# Finding the strain along [100] under uniaxial stress that gives MnFeNi2 (C2/m) the wanted density

We need the strain along [100] under uniaxial stress that brings the density of MnFeNi2 (C2/m) to 8.159 g/cm³, within 0.005 g/cm³. Runs are made with MEAM in LAMMPS 22 Jul 2025. Runs are possible at -1, 0, +1 and +2 % only.

Run 1 at 0 % gives 8.194 g/cm³.

The value so far is too high. Since stretching a crystal usually lowers its density, the next setting is +1 %. It gives 8.159 g/cm³.

That meets the target of 8.159 g/cm³ within the tolerance. No further runs are needed.